A target effective electron mass among crystals of space group P3m1

Here 9 crystals of space group P3m1 are searched for an effective electron mass of 0.40 mₑ, within 0.01 mₑ, with one candidate at a time calculated by revPBE in FLEUR MaX-R8.1. Structural relaxation preceded these calculations and was done with PBE. For each candidate, earlier calculations give the minimum direct gap shown in the table.

```
candidate	minimum direct gap (eV)
InAlN2	0.9
Zn2CdHgS4	0.8
Zn2TeSe	0.5
LuYO3	4.3
Ca2CdHgS4	1.0
TiSiC2	1.4
ZnSnSeS	1.3
CaGaGeH	0.9
Al3As2P	2.1
```

The choice is guided by earlier results for crystals of space group P3m1: in these, a larger minimum direct gap mostly comes with a larger effective electron mass.

For ZnSnSeS, the first candidate, the result is 0.43 mₑ.

Too high a result calls for a smaller minimum direct gap, and InAlN2, with 0.9 eV, gives 0.14 mₑ.

That is too low, so a crystal with a larger minimum direct gap comes next: Ca2CdHgS4, whose minimum direct gap is 1.0 eV. It gives 0.17 mₑ.

The search ends here without a suitable crystal. Its guiding rule, applied to the results obtained so far, points to a minimum direct gap between 1.0 eV and 1.3 eV, yet no remaining candidate lies in this interval. Closest was ZnSnSeS, with 0.43 mₑ.